**Screening crystals of four elements for band gap**

Among 13 crystals of four elements, one with a band gap of 2.864 eV within 0.200 eV is sought. Candidates are calculated one after another using PBE0 in VASP. All structures had been relaxed with PBEsol prior to the calculations reported here.

The table below lists the candidates together with their known mean atomic mass.

\begin{tabular}{lr}
\hline
candidate & mean atomic mass (u) \\
\hline
ScAl2InO6 (P-3m1) & 31 \\
Nb2SnPb3O9 (P-3m1) & 71 \\
Cs2ScCuCl6 (P-3m1) & 59 \\
TiSiSn2O8 (Cmm2) & 37 \\
SrAl2PbO6 (R32) & 44 \\
GaIn2AsP2 (P3m1) & 73 \\
Cs2GaCuCl6 (P-3m1) & 61 \\
Sr2LaTaO6 (R-3) & 59 \\
NaCNO (R3m) & 16 \\
Sr2HfSnO6 (P4/mcc) & 57 \\
Ba2ZrTiO6 (Fm-3m) & 51 \\
ScNbSi2O8 (I-4m2) & 27 \\
Al2In4Sb3P3 (P3m1) & 81 \\
\hline
\end{tabular}

The choice of candidates rests on a trend seen in earlier results for crystals of four elements, where a higher mean atomic mass mostly comes with a smaller band gap.

1. The initial calculation, for ScAl2InO6, yields 5.367 eV.
2. This is too high, so a crystal with a higher mean atomic mass is taken next: Sr2HfSnO6, whose mean atomic mass is 57 u. It gives 6.107 eV.
3. The result for Sr2HfSnO6 moved away from the target, contrary to the rule of thumb, so the mean atomic mass does not determine the outcome alone. The search continues. Since the result is too high, Al2In4Sb3P3 is chosen next for its higher mean atomic mass (81 u). Its calculation yields 0.880 eV.
4. Since the result is too low, Cs2GaCuCl6 is chosen next for its lower mean atomic mass (61 u). Its calculation yields 3.467 eV.
5. Following a straight line through the two most recent results leads to a mean atomic mass near 66 u. The next candidate is therefore Nb2SnPb3O9, at 71 u, giving 2.768 eV.

The result matches the target of 2.864 eV within the tolerance, so this is the crystal that was looked for.